The task is to pick out, from 11 crystals of four elements, a crystal whose effective electron mass is 0.324 mₑ within 0.010 mₑ. Each candidate is calculated in turn with r2SCAN+D3(BJ), using GPAW 26.7.0. These values were computed on structures that had already been relaxed with r2SCAN.

From earlier calculations, the band gap of each candidate is already known. Here they are:

```
candidate   structure  band gap (eV)
AlGaIn2P4          Cm          1.668
Ga3InCd2S8         C2          1.516
AlGaIn2As4         Cm          0.709
K4ZnAsP           R3m          1.225
Rb2AgSbCl6      Fm-3m          1.563
CsCdAs3O6          R3          3.047
Al6SbAs3P2       P3m1          0.823
ZnCd4HgTe6         Pm          0.880
AlGa2In3P6         Cm          1.406
NaAgGeS3         P2_1          1.845
CdHClO         P6_3mc          3.086
```

In earlier results for crystals of four elements, the ones with a larger band gap were mostly also the ones with a larger effective electron mass, and that guided the order of the search.

I started with ZnCd4HgTe6, which gave 0.075 mₑ.

Since the result is below the target, I moved to a larger band gap and took AlGaIn2P4 (1.668 eV), which gave 0.145 mₑ.

That is too low, so the next candidate has a larger band gap: NaAgGeS3, with 1.845 eV. It gave 0.317 mₑ.

That matches the target of 0.324 mₑ within the tolerance, so this is the crystal I was looking for. It took three runs to find it.